**Finding the pressure that gives KLaHf2O6 (Fm-3m) a chosen density**

This section describes a search for the pressure that brings the density of KLaHf2O6 (Fm-3m) to 7.801 g/cm³, within a tolerance of 0.020 g/cm³. All runs used r2SCAN in the unnamed code. Runs could be performed only at 0, 3, 6, 9 and 12 GPa.

At 0 GPa, the first calculation yields 7.549 g/cm³. Our value is too low. We know that pressure raises the density, so the next setting to try is 6 GPa, and it yields 7.788 g/cm³. This is within the tolerance of the target, and the search ends here.